For Co3RuSi4 (R3), the goal is an in-plane stress of 6.90 GPa within 0.70 GPa, and the biaxial strain in the (0001) plane that gives it is sought through PBE calculations in VASP 6.6.1. Only the settings -2, -1, +1 and +2 % were available for the runs.

The search begins at -1 %, with a result of -3.86 GPa. With the value too low, the choice of the next setting follows from the fact that more stretching needs more tensile stress. It is +1 %, with a result of 3.56 GPa. A straight line through the last two runs reaches the target at about +1.9 %. The nearest available setting is +2 %, which gives 6.80 GPa. This is within the tolerance, and the search ends after three runs.